**Sheets that contain fluorine screened for a target electron affinity**

Which of 10 sheets that contain fluorine has an electron affinity of 4.50 eV, within 0.20 eV? The electron affinity is calculated for one candidate at a time, with rev-vdW-DF2 in VASP.

The band gap of each candidate is known from earlier calculations and is listed in the following table.

| candidate | form | band gap (eV) |
|---|---|---|
| TlF | 2 layers | 3.23 |
| PbIF | 2 layers | 2.03 |
| WO2F2 | 3 layers | 2.41 |
| ZrSnF6 | single layer | 4.88 |
| BaSnF4 | single layer | 3.99 |
| PbBrF | 2 layers | 2.74 |
| TlGeF3 | single layer | 4.34 |
| BaSn2PbF8 | 2 layers | 3.91 |
| SnF4 | single layer | 3.91 |
| SrBiS2F | 2 layers | 0.67 |

Since earlier results for sheets that contain fluorine show that a larger band gap mostly comes with a smaller electron affinity, the candidates are chosen with this in mind.

For WO2F2, taken first, the result is 6.56 eV. This is too high, so a crystal with a larger band gap is chosen next: BaSn2PbF8, with a band gap of 3.91 eV. It gives 2.14 eV. A linear estimate from the last two results suggests a band gap of about 3.11 eV. The closest remaining candidate is TlF, at 3.23 eV, which yields 2.59 eV. Since the value lies below the target, PbBrF follows, with its smaller band gap of 2.74 eV. It yields 4.49 eV. Since this is within the tolerance, this crystal is the one that was looked for.